**Searching crystals that contain oxygen for a set effective electron mass**

Of 12 crystals that contain oxygen, we looked for one with an effective electron mass of 0.613 mₑ to within 0.030 mₑ, calculating the effective electron mass with LDA in Quantum ESPRESSO 7.5 for one candidate at a time. Before these calculations, the crystal structures were relaxed with rev-vdW-DF2.

The table below lists the band gap of each candidate from earlier calculations.

| candidate | structure | band gap (eV) |
|---|---|---|
| MgGeO2 | P4mm | 1.4 |
| AlBCO | P3m1 | 1.2 |
| Sc2Ge2O5 | P-3m1 | 1.0 |
| VPb3PO8 | R3m | 3.0 |
| GePbO2 | P4/nmm | 1.2 |
| Sr2Pb2SO3 | Fmm2 | 0.6 |
| ScSbO3 | P4mm | 0.6 |
| TaPb3PO8 | R3m | 2.7 |
| Pb3TeO6 | P2_1/m | 1.3 |
| GeSnO2 | Pmc2_1 | 0.7 |
| CdSn3O4 | Cm | 0.8 |
| Y2Ge2O5 | P-3m1 | 0.6 |

In earlier results for crystals that contain oxygen, the effective electron mass was mostly larger when the band gap was larger. The candidates were chosen with this in mind. For the first candidate, Sr2Pb2SO3, the effective electron mass came out as 0.317 mₑ. Since the result was too low, we chose MgGeO2, with a larger band gap of 1.4 eV. It gave 0.784 mₑ. The result was above the target, so CdSn3O4 came next, at a smaller band gap of 0.8 eV. It gave 0.352 mₑ. The result was below the target, so Pb3TeO6 came next, at a larger band gap of 1.3 eV. It gave 0.998 mₑ. A linear estimate from the last two results gave a band gap of about 1.0 eV. The closest remaining candidate was Sc2Ge2O5 (1.0 eV), which gave 0.628 mₑ. This crystal was the one sought, which ended the search.